This report tracks a search among 14 crystals of space group Cm that contain arsenic for a mean nearest-neighbour distance of 2.6421 Å within 0.0200 Å, using PET-OMat-S in UPET 0.3.1, one candidate per run.

For guidance, the table gives the mean atomic mass of every candidate, already known.

```json
[
  {"candidate": "Ga3In4Sb4As3", "mean atomic mass (u)": 98.6},
  {"candidate": "Ta4AsP3", "mean atomic mass (u)": 111.5},
  {"candidate": "AlGa3In2Sb4As2", "mean atomic mass (u)": 91.9},
  {"candidate": "Al2Ga3Sb4As", "mean atomic mass (u)": 82.5},
  {"candidate": "SrCa3LiGaAs4", "mean atomic mass (u)": 58.4},
  {"candidate": "In2CdSnAs3P", "mean atomic mass (u)": 89.6},
  {"candidate": "AlGaIn2As3P", "mean atomic mass (u)": 72.8},
  {"candidate": "In5Sb2As2P", "mean atomic mass (u)": 99.8},
  {"candidate": "Ga4BiSbAsP", "mean atomic mass (u)": 89.4},
  {"candidate": "Al5SbAs3P", "mean atomic mass (u)": 51.2},
  {"candidate": "GaIn5Sb5As", "mean atomic mass (u)": 110.6},
  {"candidate": "AlInTlAs3", "mean atomic mass (u)": 95.2},
  {"candidate": "AlGaB4As6", "mean atomic mass (u)": 49.1},
  {"candidate": "B2AsP", "mean atomic mass (u)": 31.9}
]
```

Among crystals of space group Cm that contain arsenic, a higher mean atomic mass has mostly gone with a larger mean nearest-neighbour distance in earlier results, and the choice follows this. Run 1, Al2Ga3Sb4As: 2.6155 Å. Too low. We move to a higher mean atomic mass and take Ga4BiSbAsP (89.4 u), which gives 2.5042 Å. Ga4BiSbAsP goes against the expected trend and lands further from the target, so more than mean atomic mass matters here. The search continues. Since the value is too low, we pick GaIn5Sb5As, whose mean atomic mass is higher at 110.6 u. The result is 2.7672 Å. The last two results, joined by a straight line, point to a mean atomic mass near 100.5 u. Among those left, In5Sb2As2P at 99.8 u is closest, and it gives 2.6825 Å. Linear estimate from the last two results: mean atomic mass about 94.6 u. Nearest remaining: AlInTlAs3, with 95.2 u, giving 2.5591 Å. The value falls short, so we choose a higher mean atomic mass. Ga3In4Sb4As3, with 98.6 u, gives 2.6391 Å. That matches the target of 2.6421 Å, so this crystal is the one sought. The search ends after six runs.